This memo describes a search for the biaxial strain in the (100) plane at which TaW (Cmmm) has a density of states near the Fermi level of 0.699 states/eV per atom, with a tolerance of 0.007 states/eV per atom. The calculations use PBEsol in GPAW. Calculations are available only at the following settings: -3.6, -2.4, -1.2 and 0 %.

A first calculation at 0 % yields 0.712 states/eV per atom. The opening run was placed at the end of the range and returned a value above the target. This leaves candidate settings on one side only. The run at -1.2 % follows and yields 0.679 states/eV per atom. The search ends without a setting that satisfies the tolerance. Between the adjacent settings -1.2 % and 0 % the result crosses 0.699 states/eV per atom, but neither value is close enough. Of the two, 0 % comes closest with 0.712 states/eV per atom. Interpolating linearly, the target would be reached at about -0.5 %.